Target: a defect formation energy of 4.206 eV, within 0.200 eV. Candidates: 11 point defects in crystals that contain vanadium. Method: PBEsol in GPAW, one candidate at a time. Earlier calculations give the maximum shift of a host atom of every candidate. The values are listed below.

| candidate | crystal structure | defect | max. shift of a host atom (Å) |
|---|---|---|---|
| V | bcc | V interstitial, cell of 33 atoms | 0.52 |
| V6GaGe | Pm-3 | Ga-on-Ge antisite, cell of 32 atoms | 0.02 |
| VS2 | – | S vacancy, sheet, cell of 35 atoms | 0.40 |
| VInC2 | R3m | In vacancy, cell of 27 atoms | 0.26 |
| TaVC | P3m1 | Ta-on-V antisite, cell of 27 atoms | 0.03 |
| V3Co | Pm-3n | V-on-Co antisite, cell of 32 atoms | 0.02 |
| VPtSi | half-Heusler | V vacancy, cell of 23 atoms | 0.10 |
| VAlSe4 | I-4 | Se vacancy, cell of 29 atoms | 0.69 |
| VAlC2 | R3m | V vacancy, cell of 27 atoms | 0.72 |
| VSiC2 | P6_3mc | C vacancy (next to 3 Si and 1 V), cell of 31 atoms | 0.30 |
| ZrVAl6 | P4/mmm | Zr vacancy, cell of 31 atoms | 0.10 |

In earlier results for point defects in crystals that contain vanadium, the maximum shift of a host atom and the defect formation energy mostly rise together. A larger maximum shift of a host atom points to a higher defect formation energy. This guides the search.

First we calculate the Zr vacancy in ZrVAl6. The defect formation energy is 1.912 eV.

Too low. We pick a candidate with a larger maximum shift of a host atom, the S vacancy in VS2 (0.40 Å). The result is -0.086 eV.

The result for the S vacancy in VS2 moved away from the target, against the rule of thumb. So maximum shift of a host atom is not all that counts. The search goes on. A larger maximum shift of a host atom should raise the result. Candidate the V vacancy in VAlC2 (0.72 Å) gives 8.130 eV.

A straight line through the last two results puts the target at a maximum shift of a host atom of about 0.57 Å. Among those left, the V interstitial in V comes nearest (0.52 Å). It gives 4.110 eV.

With 4.110 eV, the V interstitial in V meets the target of 4.206 eV. The search used four runs.